### Finding the shear strain between [11-20] and [1-100] at which RbLuSe2 (R-3m) has the desired band gap

Calculations with HSE06@PBE, run in GPAW, are used to find the shear strain between [11-20] and [1-100] that gives RbLuSe2 (R-3m) a band gap of 2.85 eV within 0.01 eV. Before these calculations, the structures were relaxed with PBE, which is not the method used here. The runs are restricted to the settings 0, +2.25, +4.5 and +6.75 %. Intermediate values cannot be computed.

At +4.5 %, the first calculation yields 2.78 eV. Since the result lies below the target and the direction is not yet known, a second run is made at 0 %, giving 2.91 eV.

A linear estimate through the two latest runs gives about +2.1 %. The run at the nearest setting, +2.25 %, yields 2.85 eV. This value meets the tolerance, and no further runs are needed.